Out of 11 films that contain phosphorus, we want the one with an electron affinity of 3.67 eV, within 0.08 eV. Calculations use HSE06@PBE in GPAW 26.7.0 and treat one candidate at a time. The structures used here were not relaxed with the same method: they had been relaxed with r2SCAN beforehand. Earlier calculations give the band gap of each candidate, as listed in the table below.

```json
[
  {"candidate": "AlGaAsP(010)", "crystal structure": "Cm", "film": "5.9 Å", "band gap (eV)": 1.08},
  {"candidate": "GaAlP2(11-20)", "crystal structure": "P3m1", "film": "3.8 Å", "band gap (eV)": 2.89},
  {"candidate": "AlInP2(100)", "crystal structure": "Pmn2_1", "film": "6.0 Å", "band gap (eV)": 1.86},
  {"candidate": "Cs4CdAsP(11-20)", "crystal structure": "R3m", "film": "9.3 Å", "band gap (eV)": 0.87},
  {"candidate": "Al2In3As3P2(010)", "crystal structure": "Cm", "film": "4.1 Å", "band gap (eV)": 2.48},
  {"candidate": "LuPO4(110)", "crystal structure": "I4_1/amd", "film": "4.8 Å", "band gap (eV)": 6.10},
  {"candidate": "AlGa2P3(100)", "crystal structure": "C2", "film": "11.6 Å", "band gap (eV)": 1.90},
  {"candidate": "Ga5P4N(100)", "crystal structure": "Imm2", "film": "7.4 Å", "band gap (eV)": 2.35},
  {"candidate": "ZnSiAsP(010)", "crystal structure": "Cc", "film": "7.7 Å", "band gap (eV)": 1.42},
  {"candidate": "In4AsP3(010)", "crystal structure": "Cm", "film": "8.4 Å", "band gap (eV)": 1.96},
  {"candidate": "Al5SbAs3P(010)", "crystal structure": "Cm", "film": "6.1 Å", "band gap (eV)": 0.86}
]
```

For films that contain phosphorus, earlier results suggest a simple rule: a larger band gap usually means a smaller electron affinity. We let this rule steer the search.

Starting with Al5SbAs3P(010), we find an electron affinity of 4.79 eV. The value exceeds the target. Next is GaAlP2(11-20), with a larger band gap, namely 2.89 eV. The calculation gives 3.47 eV. From the last two results, a linear estimate gives a band gap of about 2.58 eV. Among the crystals not yet calculated, Al2In3As3P2(010) is closest with 2.48 eV. Its result is 3.38 eV. This is a step in the wrong direction: Al2In3As3P2(010) moved away from the target even though the band gap suggested otherwise. We carry on. As the value falls short of the target, the next candidate is chosen with a smaller band gap. This is In4AsP3(010) (1.96 eV), which yields 3.70 eV. So this is the crystal we were looking for.